**Solving for strain along [110] under uniaxial stress: the density of LaAlO3 (cubic perovskite)**

At which strain along [110] under uniaxial stress does the density of LaAlO3 (cubic perovskite) reach 6.31 g/cm³, within 0.01 g/cm³? PBE calculations in VASP answer this. Only -3, -1.5, 0, +1.5 and +3 % are available as settings for the runs.

The search begins at +1.5 %, which gives 6.36 g/cm³. The current result is too high. We use the fact that stretching a crystal usually lowers its density and choose +3 % as the next setting. This run gives 6.31 g/cm³. We accept this result, since it falls within the tolerance around the target 6.31 g/cm³. The search ends after two runs.